### Ta2Nb2Si3Ge (Pm): determination of the biaxial strain in the (001) plane required for a specified strain normal to the plane

This memo sets out a search for the biaxial strain in the (001) plane giving Ta2Nb2Si3Ge (Pm) a strain normal to the plane of −0.7 % within 0.2 %, using PBEsol calculations in GPAW 26.7.0. For this study, calculations are possible at -1.5, -0.75, +0.75 and +1.5 % and at no other setting.

The first run, at −1.5 %, gives 1.6 %. It is known that a crystal that is stretched in a plane usually gets thinner across it. As the present value is too high, the next run uses −0.75 %, which returns 0.9 %. A straight line through the last two runs reaches the target at about +0.96 %. The nearest available setting is +0.75 %, which gives −0.8 %. The result is within tolerance of the target of −0.7 %, and the search closes here.